### A search of crystals of space group R3 for a target degree of spin polarisation near the Fermi level

We wish to identify which of 9 crystals of space group R3 comes within 3.0 % of a degree of spin polarisation near the Fermi level of 64.7 %. Each candidate is calculated separately in VASP 6.6.1 with r2SCAN. These calculations start from crystal structures that had been relaxed with PBEsol. The following table lists the known mean atomic mass of each crystal.

```
candidate   mean atomic mass (u)
LaInNi2O6                  46.71
ScTi2FeO6                  29.25
ScFe2BiO6                  46.16
Cr2GaCuSe6                 71.11
AlCo4Ge3                   60.08
Fe3Co3Pd                   64.39
LaFe2RuO6                  44.77
Fe3PdPt3                  122.74
Co3RuSi4                   48.78
```

Among crystals of space group R3, a higher mean atomic mass has mostly gone together with a lower degree of spin polarisation near the Fermi level in earlier results. This helps us decide which candidate to try next.

1. A first calculation is made for LaInNi2O6. The result is 100.0 %.
2. Because this is too high, the next run is for Fe3Co3Pd, a crystal with a higher mean atomic mass (64.39 u). It yields 63.9 %.

The value of 63.9 % for Fe3Co3Pd lies within the tolerance, so no further candidates need to be calculated. The search took two runs.